Target: an electron affinity of 2.495 eV, within 0.060 eV, among 11 films that contain aluminium. Each candidate is calculated in turn with SCAN in VASP. The crystal structures had been relaxed with a different method, PBE, before these calculations.

Values of band gap from earlier calculations are given for each candidate in the table below.

| candidate | crystal structure | film | band gap (eV) |
|---|---|---|---|
| Al3Sb2As(11-20) | P3m1 | 8.6 Å | 1.0 |
| Al2In3As4P(11-20) | R3m | 8.4 Å | 1.4 |
| ScAlN2(11-20) | R-3m | 9.2 Å | 1.3 |
| AlGa2P2N(010) | – | 7 Å, P at the surface | 2.0 |
| Al2O3(0001) | R-3c | 6.6 Å | 5.6 |
| Al2InSb3(11-20) | P3m1 | 9.0 Å | 1.0 |
| AlInAs2(11-20) | R3m | 8.4 Å | 1.5 |
| AlGa2AsPN(010) | – | 7 Å, As at the surface | 2.0 |
| AlGaInAs3(11-20) | P3m1 | 10.4 Å | 1.1 |
| NaAlO2(010) | Pna2_1 | 3.5 Å | 3.1 |
| AlGa2SbPN(010) | – | 7 Å, Sb at the surface | 1.7 |

The choice was guided by earlier results for films that contain aluminium: where the band gap is larger, the electron affinity is mostly smaller.

The search starts with AlGa2SbPN(010), for which an electron affinity of 3.621 eV is obtained. Too high. Next comes AlGa2P2N(010), whose band gap is larger (2.0 eV). Result: 3.757 eV. The result for AlGa2P2N(010) moved away from the target, against the rule of thumb. So the band gap is not all that counts. The search continues. To bring the result down, NaAlO2(010) is calculated next, with a larger band gap of 3.1 eV. It gives 2.527 eV. This crystal is the one sought, and the search ends.